Sought is a crystal among 9 films that contain cadmium whose surface energy lies within 0.03 J/m² of 0.43 J/m². Calculations use r2SCAN in the unnamed code, one candidate after another.

Known mean nearest-neighbour distances of the candidates, from earlier calculations, are listed below.

```
candidate,crystal structure,film,mean nearest-neighbour distance (Å)
GaCdSbSe(11-20),R3m,19.4 Å,2.55
Mg2ZnCdO4(11-20),P3m1,5.0 Å,1.94
ZnCd2Se2S(100),I-4m2,6.3 Å,2.47
ZnCd2Te3(100),Imm2,4.5 Å,2.64
InCdAgSe3(010),Cm,4.3 Å,2.55
CdGeAsP(11-20),R3m,6.1 Å,2.41
Zn2CdTe3(100),I-4m2,11.0 Å,2.65
CdO(001),P4_2/mnm,7.2 Å,2.11
V2Cd2O7(110),C2/m,16.6 Å,1.80
```

Guide for the choice: in earlier results for films that contain cadmium, the surface energy is mostly lower where the mean nearest-neighbour distance is larger. Starting with V2Cd2O7(110), the result is 0.54 J/m². Since the value is too high, the search moves to a larger mean nearest-neighbour distance. The choice is Mg2ZnCdO4(11-20) (1.94 Å), which gives 1.21 J/m². Contrary to expectation, the value for Mg2ZnCdO4(11-20) lies further from the target. Clearly more than mean nearest-neighbour distance matters, so the search goes on. To bring the value down, ZnCd2Te3(100) is taken next, since its mean nearest-neighbour distance is larger (2.64 Å). The result is 0.23 J/m². Drawing a straight line through the last two results gives a mean nearest-neighbour distance of about 2.50 Å for the target. Next, then, is ZnCd2Se2S(100) (2.47 Å), with 0.44 J/m². Match found. The search is complete after four runs.